At what biaxial strain in the (001) plane does the volume per atom of HgZnTe2 (P-4m2) reach 32.036 Å³, within 0.020 Å³? Calculations with PET-MAD-S 1.6 in UPET answer this. We may pick from 0, +0.5, +1 and +1.5 %. No other setting can be run.

We start at 0 %. The result is 31.803 Å³. Here the result is too low. It is known that stretching a crystal usually gives it more volume. Following this, we try +1 %. It yields 32.050 Å³. This is within the tolerance. The search ends. An interpolation between runs suggests exactly 32.036 Å³ at roughly +0.943 %.